**Screening crystals that contain indium for a target minimum direct gap**

I was looking for one among 9 crystals that contain indium with a minimum direct gap of 1.03 eV, to within 0.04 eV. Each candidate was calculated in turn in VASP 6.6.1 using HSEsol. Before these runs, the structures had already been relaxed with rev-vdW-DF2. The mean atomic mass of each candidate was already known and is listed below.

| candidate | mean atomic mass (u) |
|---|---|
| In3GeSbSe7 (P3m1) | 91.0 |
| GaInS2 (Cm) | 62.2 |
| MgIn2Se4 (R-3m) | 81.4 |
| InGe2SbTe5 (P3m1) | 113.3 |
| Ga4In4Se7S (Pm) | 82.7 |
| InGe2BiTe5 (P3m1) | 123.0 |
| GaInSe2 (P3m1) | 85.6 |
| GaInSe2 (Cm) | 85.6 |
| In2Hg3S6 (P3m1) | 93.1 |

Among crystals that contain indium, earlier results showed mean atomic mass and minimum direct gap mostly moving in opposite directions: a higher mean atomic mass usually meant a smaller minimum direct gap. This guided the choice.

First I calculated In3GeSbSe7. Its minimum direct gap was 0.96 eV. The result fell short, so the next pick was GaInSe2 (P3m1), which has a lower mean atomic mass (85.6 u). That gave 1.04 eV. Since that was close enough to 1.03 eV, this crystal was the one sought.